A crystal with a chosen formation energy from among crystals of space group Cm

Which of 9 crystals of space group Cm has a formation energy of -0.4698 eV/atom, within 0.0700 eV/atom? We calculate the formation energy one candidate at a time with SevenNet-0 in SevenNet. Earlier calculations give the mean nearest-neighbour distance of each candidate, listed below.

```
candidate    mean nearest-neighbour distance (Å)
ZnAl4CdO8                                 1.9236
Al3GaSe6                                  2.4615
MgZn2O3                                   1.9959
MgZn2Cd2O5                                2.0430
Ga3SbAs2                                  2.5205
Cu4SiGeTe6                                2.5731
Sc2Al3BN6                                 1.8175
MgPb4Te2Se3                               2.9170
AlGaIn2Sb4                                2.7473
```

Since earlier results for crystals of space group Cm mostly pair a larger mean nearest-neighbour distance with a higher formation energy, we choose candidates accordingly. MgZn2Cd2O5 comes first, and its formation energy is -1.5150 eV/atom. The value is too low, and Ga3SbAs2, having a larger mean nearest-neighbour distance of 2.5205 Å, is therefore examined. It gives -0.2646 eV/atom. A linear estimate from the last two points suggests a mean nearest-neighbour distance near 2.4421 Å. Of those left, Al3GaSe6, at 2.4615 Å, comes closest and yields -0.7242 eV/atom. We stop the search after three runs. Our results indicate a mean nearest-neighbour distance in the range from 2.4615 Å to 2.5205 Å for the wanted crystal, aiming at -0.4698 eV/atom. None of the candidates not yet tried falls within this window. Ga3SbAs2's result, -0.2646 eV/atom, came closest.